This search covers 9 crystals that contain cadmium and looks for a band gap of 2.3 eV within 0.1 eV, using GLLB-SC as implemented in GPAW for one candidate after another. The atomic positions and cell shapes used here were obtained earlier with PBE.

The table below lists the mean atomic mass of each candidate, which is already known.

```json
[
  {"candidate": "Zn2CdHgTe4 (Cm)", "mean atomic mass (u)": 119},
  {"candidate": "Cd4SeS3 (P-43m)", "mean atomic mass (u)": 78},
  {"candidate": "ZnCdTe2 (Pmn2_1)", "mean atomic mass (u)": 108},
  {"candidate": "ZnCd2S3 (I-4m2)", "mean atomic mass (u)": 64},
  {"candidate": "Cd8SeS7 (P3m1)", "mean atomic mass (u)": 75},
  {"candidate": "Cd3Te2Se (P6_3mc)", "mean atomic mass (u)": 112},
  {"candidate": "ZnCdTe2 (I-42d)", "mean atomic mass (u)": 108},
  {"candidate": "ZnCdSe2 (R3m)", "mean atomic mass (u)": 84},
  {"candidate": "CdSn2O5 (Cmcm)", "mean atomic mass (u)": 54}
]
```

A useful guide for crystals that contain cadmium: in earlier results, a higher mean atomic mass mostly came with a smaller band gap. We choose candidates with this in mind.

1. The first candidate is Cd3Te2Se. Its band gap comes out as 0.8 eV.
2. Since we fell short, we look for a lower mean atomic mass. ZnCd2S3, at 64 u, gives 2.5 eV.
3. Fitting a straight line to the last two results gives an estimated mean atomic mass of 70 u. Cd8SeS7, at 75 u, is the best match left. It yields 1.7 eV.

No crystal was found in this search. The rule we followed, read together with the values calculated so far, puts the mean atomic mass of the wanted crystal between 64 u and 75 u. We have no untried candidate in that interval, so the search stops. Of everything computed, ZnCd2S3 came nearest, with 2.5 eV.